Mean nearest-neighbour distance of HfSi3C4 (P3m1) as a function of pressure

Which pressure gives HfSi3C4 (P3m1) a mean nearest-neighbour distance of 1.922 Å, within 0.001 Å? This is found by calculation, with SevenNet-l3i5 in SevenNet 0.13.0. Runs are possible only at 0, 1.5, 3 and 6 GPa.

At 6 GPa, the first calculation gives 1.908 Å.

So far the result is too low. It is known that pressure usually brings the atoms closer together. The search therefore moves to 3 GPa, which gives 1.915 Å.

Drawing a straight line through the last two results puts the target near 0.0 GPa. At 0 GPa, the nearest available, the value is 1.922 Å.

That is within the tolerance, so the search ends here.